Which of these 15 crystals that contain silicon reaches a minimum direct gap of 1.49 eV (within 0.20 eV)? We check one candidate after another with mBJ calculations in VASP 6.6.1. These calculations start from structures that had already been relaxed with PBEsol. The table below gives the mean atomic mass of each candidate, which is known beforehand.

\begin{tabular}{lr}
\hline
candidate & mean atomic mass (u) \\
\hline
SiGe3 (Cm) & 61.49 \\
ZrSi3Sn2O12 (P1) & 33.60 \\
Si2GeSnO8 (C2/m) & 31.29 \\
SiGe5 (P3m1) & 65.21 \\
Si15Ge (Amm2) & 30.87 \\
Si9Sn (Imm2) & 37.15 \\
HfSiO4 (Pmmm) & 45.10 \\
MgSiSe3 (R-3) & 57.86 \\
ZrSi2O6 (C222) & 27.04 \\
Mg2SiGeO6 (R3) & 24.53 \\
SiGeO4 (P6\_3mc) & 27.45 \\
HfSiGeO6 (P2) & 41.69 \\
Mg4SiSnO8 (F-43m) & 26.57 \\
Mg2SiSnN4 (I-4) & 31.43 \\
ZrHf2Si3O12 (P1) & 40.25 \\
\hline
\end{tabular}

The choice is guided by a trend seen in earlier results for crystals that contain silicon: the ones with a higher mean atomic mass mostly have a smaller minimum direct gap.

We start with HfSiGeO6, which gives 7.41 eV. The result is above the target, so we move to a higher mean atomic mass and try SiGe5, at 65.21 u. It gives 1.08 eV. A linear estimate based on the last two results lands at a mean atomic mass of about 63.69 u. The nearest remaining candidate, SiGe3 (61.49 u), gives 1.12 eV. That is too low. The next candidate, MgSiSe3, has a lower mean atomic mass (57.86 u) and gives 1.63 eV. This is close enough to the target of 1.49 eV, so the search ends with this crystal after four runs.